Setting the reflectance at 589 nm of RuO2 (rutile) by shear strain between [100] and [001]

Target: a reflectance at 589 nm of 47.1 % for RuO2 (rutile), to within 0.2 %, by varying the shear strain between [100] and [001]. Calculations were done with TPSS in VASP. The crystal structures had been relaxed beforehand with r2SCAN. Calculations can only be run at the following settings: 0, +2.25, +4.5 and +6.75 %.

Starting at +4.5 %, we obtain 44.9 %. The value is below the target. With only one point the direction is unclear, so a second run at 0 % was made, giving 47.6 %.

Between 0 % and +4.5 % the target must be crossed, so +2.25 % comes next. It gives 47.0 %. Close enough to 47.1 %, so the search is complete. By interpolation, the value 47.1 % itself lies at about +1.87 %.